**Selecting from point defects in crystals that contain silicon by maximum gap near the Fermi level**

We search among 13 point defects in crystals that contain silicon for one with a maximum gap near the Fermi level of 1.38 eV within 0.10 eV, computing one candidate after the other with PBE in GPAW 26.7.0.

Earlier calculations supply the distance to the site's neighbours for all candidates. We list them in the table below.

```
candidate   crystal structure                      defect  mean distance to neighbours (Å)
Si2Ge3SnN8                 Pm  Bi-doped, cell of 28 atoms                             2.17
SiO2                 I4_1/amd                        5% N                             1.83
Si3GeO8                  Cmmm  Ga-doped, cell of 24 atoms                             1.96
GeSiC2                  P-4m2  In-doped, cell of 32 atoms                             2.16
Si4Ge3                     Cm                     6.25% P                             2.42
Si2GeC                  I-42d   P-doped, cell of 32 atoms                             2.35
BaSi6N8                  Imm2   C-doped, cell of 30 atoms                             1.78
Si3Sn                      R3  Ga-doped, cell of 24 atoms                             2.51
Si3Sn2C5                 P3m1   P-doped, cell of 30 atoms                             2.26
SiGeSnN4                   Pm  Al-doped, cell of 28 atoms                             1.84
Si5Ge                    P2/m  Sb-doped, cell of 24 atoms                             2.59
SiC               zinc blende   B-doped, cell of 54 atoms                             1.77
SiGeO4                    I-4  In-doped, cell of 30 atoms                             2.04
```

For point defects in crystals that contain silicon, earlier results link a larger distance to the site's neighbours mostly to a smaller maximum gap near the Fermi level. We pick candidates with this in mind.

We start with Al-doped SiGeSnN4, which gives 1.87 eV. That is too high, so we take a crystal with a larger distance to the site's neighbours: Ga-doped Si3GeO8, with 1.96 Å. It gives 3.14 eV. The rule of thumb fails for Ga-doped Si3GeO8: its result moves away from the target. The distance to the site's neighbours is not all that counts, and the search continues. Since the value is too high, we choose P-doped Si2GeC, with a larger distance to the site's neighbours of 2.35 Å, and obtain 0.30 eV. A linear estimate from the last two results suggests a distance to the site's neighbours of roughly 2.20 Å. The closest remaining candidate is Bi-doped Si2Ge3SnN8 (2.17 Å), which yields 0.75 eV. Too low, so we turn to a smaller distance to the site's neighbours and pick In-doped SiGeO4 (2.04 Å). The result is 3.68 eV. A straight line through the last two results places the target at a distance to the site's neighbours of about 2.14 Å. Among the remaining candidates, In-doped GeSiC2 comes nearest, with 2.16 Å, and gives 1.37 eV. With this the target 1.38 eV is reached, and this crystal is our answer. The search uses six runs.